Which of 17 crystals of space group P-3m1 had a transverse speed of sound of 4.314 km/s, to within 0.100 km/s, was determined by calculating one candidate at a time with SevenNet-l3i5 in SevenNet 0.13.0.

The following table gives the volume per atom of the candidates, as found in earlier calculations.

```
candidate	volume per atom (Å³)
Ag3Bi2SbS6	22.284
Zr2MoN3	11.610
Hf2TaC3	12.091
HfTi2N3	10.344
YScAl2O6	11.314
Ag3Bi2SbSe6	24.976
Ag3Bi2SbTe6	29.600
Sn3Te2S	29.774
ZrWN2	11.438
ZrWMo2N4	10.819
Sr3ZrNb2O9	14.028
Ti3Nb3Al2C4	13.223
ZrCrN2	10.690
Hf2CrN3	10.648
HfV2C3	10.124
Ba2SrSn3O9	14.425
ScGa2InS6	21.370
```

In earlier results for crystals of space group P-3m1, those with a larger volume per atom had mostly shown a lower transverse speed of sound. The candidates were selected on this basis. Hf2TaC3 was calculated first and gave 3.578 km/s. This was too low, so a crystal with a smaller volume per atom came next: HfV2C3, with 10.124 Å³. It gave 4.296 km/s. HfV2C3 gave 4.296 km/s, which met the target of 4.314 km/s, and the search ended after two runs.